## Looking through films with (11-20) faces for the right surface energy

My goal was to find, among 10 films with (11-20) faces, one whose surface energy comes to 0.80 J/m² within 0.07 J/m². I ran PBE calculations in Quantum ESPRESSO 7.5 for one candidate at a time. Here is the mean nearest-neighbour distance for each candidate, taken from earlier calculations:

| candidate | crystal structure | film | mean nearest-neighbour distance (Å) |
|---|---|---|---|
| GaInAsP(11-20) | R3m | 10.3 Å | 2.49 |
| Ca2PI(11-20) | R-3m | 4.3 Å | 2.81 |
| ScAlGaN3(11-20) | P3m1 | 9.2 Å | 1.93 |
| SnGeSiC(11-20) | P3m1 | 5.6 Å | 2.06 |
| Sr2NF(11-20) | R-3m | 7.6 Å | 2.44 |
| CsK3Cl4(11-20) | R-3m | 6.9 Å | 3.17 |
| CdZnS2(11-20) | R3m | 6.0 Å | 2.36 |
| Al5As4P(11-20) | R3m | 4.0 Å | 2.38 |
| In2SbP(11-20) | P3m1 | 8.9 Å | 2.63 |
| NbN(11-20) | WC type | 14.8 Å | 2.19 |

The choice was guided by earlier results on films with (11-20) faces: those with a larger mean nearest-neighbour distance mostly have a lower surface energy.

The first crystal I calculated was In2SbP(11-20), which gave 0.29 J/m². Too low. Next I took Sr2NF(11-20), whose mean nearest-neighbour distance is smaller (2.44 Å), and got 0.83 J/m². So this is the crystal I was looking for, and I stopped after two runs.